**Finding the biaxial strain in the (11-20) plane that gives TiCrC2 (R-3m) the wanted mean nearest-neighbour distance**

We look for the biaxial strain in the (11-20) plane that gives TiCrC2 (R-3m) a mean nearest-neighbour distance of 2.060 Å, within 0.001 Å. Each run is a PBEsol calculation in VASP. You can run the calculation at -1.5, -0.75, 0, +0.75 and +1.5 %, but at no other setting.

At 0 %, the first run gives 2.057 Å.

The current value is too low. Because stretching a crystal usually moves its atoms apart, the next setting is +0.75 %. This run gives 2.060 Å.

The result is within the tolerance. The search is done.